Target: a strain normal to the plane of 0.73 % for SnSiO4 (Cmmm), give or take 0.10 %. The setting to find is the biaxial strain in the (001) plane. Calculations are done with SevenNet-0 in SevenNet 0.13.0. The available settings are -2, -1, +1 and +2 %. There are no runs at any other setting.

We start at +2 %. That gives -1.33 %.
Current value: too low. The physics says that a crystal that is stretched in a plane usually gets thinner across it, so the next setting is +1 %, and it yields -0.69 %.
A straight line through the last two runs reaches the target at about -1.2 %. The nearest available setting is -1 %, which gives 0.76 %.
That is close enough to 0.73 %, within the tolerance, so the search ends after three runs.